For RbGaCuAs2 (P-4m2), the volume per atom depends on pressure. Which value gives 24.8 Å³, within 0.2 Å³? LDA calculations in Quantum ESPRESSO decide. The choice of settings is fixed. Calculations can be done at 0, 2, 4, 6 and 8 GPa, and at no other values.

First try: 4 GPa. This gives 23.0 Å³. Our value is too low. Because pressure lowers the volume per atom, the search moves toward 2 GPa. That run gives 23.8 Å³.

By a straight line through the last two points, the target lies at about -0.5 GPa. The run at 0 GPa, the nearest setting, gives 24.9 Å³. It meets the tolerance. In total the search took three runs.